Which of 12 crystals that contain indium has a shear modulus of 41.46 GPa, within 4.00 GPa? Shear modulus is calculated for one candidate at a time with MACE-MPA-0 in MACE. The table lists the volume per atom of every candidate, taken from earlier calculations.

\begin{tabular}{lrr}
\hline
candidate & structure & volume per atom (Å³) \\
\hline
ScAlIn2N4 & C2/m & 11.52 \\
InB3O6 & C2 & 12.48 \\
ZrIn2N3 & Immm & 13.22 \\
V2InN & P6\_3/mmc & 12.90 \\
Sc2Al3In3O12 & R3 & 11.04 \\
YSc2InN4 & R-3m & 12.74 \\
InAs & rock salt & 23.39 \\
InBiSbAs & R3m & 28.31 \\
InPO4 & Cmmm & 10.30 \\
InB3P4 & P-43m & 14.79 \\
ScGa4In3O12 & C2/m & 11.85 \\
Ga2In4As5P & Cm & 27.12 \\
\hline
\end{tabular}

Among crystals that contain indium, a larger volume per atom has mostly gone with a lower shear modulus in earlier results, and the search uses this.

Candidate 1: InBiSbAs, result 11.83 GPa. Too low. Next candidate with a smaller volume per atom: InAs (23.39 Å³), result 26.87 GPa. Since the value is below the target, InB3P4 is chosen for its smaller volume per atom (14.79 Å³). Result: 42.92 GPa. The crystal sought has been found, after three runs.